The question here is which of 13 crystals that contain indium has a volume per atom of 11.821 Å³, within 0.700 Å³. We calculate the volume per atom for one candidate at a time, using r2SCAN in VASP 6.6.1.

Below are the candidates together with their known mean atomic mass.

```
candidate    structure  mean atomic mass (u)
BaIn2AgIr         I4mm                 133.4
AlGa4InAs5P         Cm                  68.9
Sc2GaInS6           R3                  46.7
InCo2Sb           P2_1                  88.6
AlIn3As4            Cc                  83.9
GaIn3N4             Cm                  58.8
InAgSb2          P-6m2                 116.6
Cs2KInI6         Fm-3m                 118.1
In4TeSe2S         Fmm2                  97.1
ScGa2InO6         Imm2                  39.5
ScIn3O6             R3                  48.5
AlGaInN3          P2_1                  42.3
TiInP2          P4/mmm                  56.2
```

Earlier results suggest a useful rule for crystals that contain indium: those with a higher mean atomic mass mostly have a larger volume per atom. The search followed this rule. We start with In4TeSe2S, which gives 29.098 Å³. The result is above the target. We therefore pick AlGaInN3, whose mean atomic mass is lower at 42.3 u, and obtain 12.261 Å³. That matches the target of 11.821 Å³, and the search stops after two runs.